The question is at which pressure the lattice parameter a of SiC (P6_3mc) reaches 3.037 Å, within 0.002 Å. I approached it with PBEsol calculations in VASP. The available settings are limited to 0, 2.5, 5, 7.5 and 10 GPa, so the answer has to be taken from among these.

At 0 GPa, the calculation gives 3.080 Å.
At this point the result is too high. It is known that pressure usually shortens the lattice parameters, so the search moves to 2.5 GPa. This gives 3.068 Å.
Drawing a straight line through the two most recent points puts the target near 9.0 GPa, so the next run is at 10 GPa, the closest setting available, and it yields 3.037 Å.
With the result inside the tolerance, the search stops at this point.